### Selecting from films that contain sulfur by electron affinity

We search 10 films that contain sulfur for one with an electron affinity of 3.34 eV (to within 0.05 eV), calculating candidates one by one with HSE06@PBE in GPAW. The geometries used here come from earlier relaxations with PBE.

The table below lists the band gap for every candidate, taken from earlier calculations.

| candidate | crystal structure | film | band gap (eV) |
|---|---|---|---|
| Ge4Se5S3(100) | C2 | 5.1 Å | 1.44 |
| Mg2TeS(001) | – | 12 Å, S at the surface | 1.80 |
| Cs2C2SN2O(100) | – | 8 Å, O at the surface | 5.17 |
| NaSbSeS(11-20) | R3m | 6.1 Å | 1.31 |
| Mg2ZnTe2S(11-20) | P3m1 | 8.7 Å | 2.71 |
| LaLuS3(100) | P2_1/m | 6.9 Å | 3.35 |
| Na3AsS4(001) | P-42_1c | 18.0 Å | 2.72 |
| PbS(001) | rock salt | 9.0 Å | 1.46 |
| SnS(010) | Pnma | 8.1 Å | 1.63 |
| Zn2SeS(11-20) | P3m1 | 5.9 Å | 3.45 |

For films that contain sulfur, earlier results suggest that the electron affinity is mostly smaller where the band gap is larger, and the search follows this trend. Our first calculation, for NaSbSeS(11-20), yields 3.84 eV. To bring the value down, the search moves to a larger band gap and takes Mg2TeS(001) (1.80 eV), which gives 3.29 eV. The search ends here, since this crystal is the one that matches 3.34 eV.